Finding the share of Ga replaced by Al that gives Ga3InSb4 (Pmm2) the right density

At what share of Ga replaced by Al does Ga3InSb4 (Pmm2) arrive at a density of 4.98 g/cm³, give or take 0.06 g/cm³? The search below answers this with MACE-MPA-0 calculations in MACE. Runs are available at 0, 33.3, 66.7 and 100 % and at no other settings.

To begin with, a run at 0 % gives 5.38 g/cm³. The search began at the edge of the range, where the result turned out too high. That narrowed the options to settings on one side only, and the following run, with 33.3 %, gives 5.10 g/cm³. The last step went the right way but not far enough, so the next run goes further, to 100 %. It gives 4.53 g/cm³. Since the results at 33.3 % and 100 % bracket the target, the search moves to 66.7 %, in between them, and obtains 4.81 g/cm³. In the end no setting hits the mark. The neighbouring settings 33.3 % and 66.7 % give results that bracket the target of 4.98 g/cm³, yet neither falls within the tolerance. The closer of the two is 33.3 %, at 5.10 g/cm³, and a straight line between the two results would reach the target at roughly 47 %.

For reference, all of these runs are collected here in the sequence in which they were made.

| share replaced (%) | density (g/cm³) |
|---|---|
| 0 | 5.38 |
| 33.3 | 5.10 |
| 100 | 4.53 |
| 66.7 | 4.81 |